Our task is to find, among 8 crystals of space group Fmmm, a crystal with a Fermi velocity of 4.69 ×10⁵ m/s, within 0.20 ×10⁵ m/s. Each candidate gets its own PBEsol calculation in Quantum ESPRESSO 7.5. We don't relax the structures in these runs. That step uses PBE, a different method, and happens first.

The table gives the mean atomic mass of each candidate, which we know from the start:

```
candidate  mean atomic mass (u)
Fe2Pd                     72.70
MnFe2                     55.54
WMo2                     125.25
W2Mo                     154.54
TaNb2                    122.25
TiW2                     138.52
TaW2                     182.88
NbW2                     153.53
```

If we look at earlier results for crystals of space group Fmmm, a higher mean atomic mass mostly comes with a higher Fermi velocity. We choose the next candidate with that in mind.

We try TaW2 first and find 7.49 ×10⁵ m/s. That lands too high. We choose TaNb2, which has a lower mean atomic mass of 122.25 u, and get 4.66 ×10⁵ m/s. That matches what we want, so this crystal is our answer.